# Target volume per atom of YOF (R-3m): search over pressure

The pressure at which the volume per atom of YOF (R-3m) comes to 13.265 Å³, within 0.040 Å³, is sought. Calculations were performed with PBE in CP2K. No settings other than 0, 2.5, 5 and 10 GPa were considered in the calculations.

At 0 GPa, the first run yields 13.488 Å³.

The next run used 5 GPa, which gave 13.020 Å³. This setting was chosen on the side indicated by physics, since pressure lowers the volume per atom and the preceding value was too high.

The last two runs, joined by a straight line, place the target at about 2.4 GPa. At 2.5 GPa, the nearest setting available, 13.242 Å³ is obtained.

The target 13.265 Å³ is thereby reached within the tolerance, and no further runs were made.